For Al2AsP (P3m1), the density should be 3.238 g/cm³, within 0.008 g/cm³. Which biaxial strain in the (11-20) plane gives this? PBEsol calculations in the unnamed plane-wave code are used to find out. The available settings are -4.5, -3, -1.5 and 0 %, and no others.

Start at 0 %. The result is 3.070 g/cm³. The result is too low. Recall that stretching a crystal usually lowers its density. We therefore try -3 % and get 3.185 g/cm³. A straight line through the last two runs reaches the target at about -4.4 %. The nearest available setting is -4.5 %. It gives 3.237 g/cm³. This meets the target 3.238 g/cm³. No further runs are needed.